## Screening crystals that contain carbon for a target elastic constant C44

In this exercise, we search 8 crystals that contain carbon for one with an elastic constant C44 of 138.5 GPa, to within 5.0 GPa. Each candidate is calculated separately with r2SCAN+D3(BJ) in VASP. For each candidate, the volume per atom is known from earlier calculations, as shown in the table.

```
candidate          volume per atom (Å³)
SnC (zinc blende)                 16.03
Si2GeC (I-42d)                    14.78
TeCO (R3m)                        26.98
SeCO (R3m)                        22.67
SiC (zinc blende)                 10.23
Si2SnC (I-42d)                    16.76
CS2 (rutile)                      26.65
Se2C (rutile)                     30.62
```

Among crystals that contain carbon, earlier results show the elastic constant C44 mostly falling as the volume per atom rises: a larger volume per atom usually means a lower elastic constant C44. This guides the search.

We start with SnC. Its elastic constant C44 is 124.9 GPa.

That is too low, so the next candidate should have a smaller volume per atom: Si2GeC, with 14.78 Å³. It gives 136.2 GPa.

We are within the tolerance now, so the search stops here with this crystal after two runs.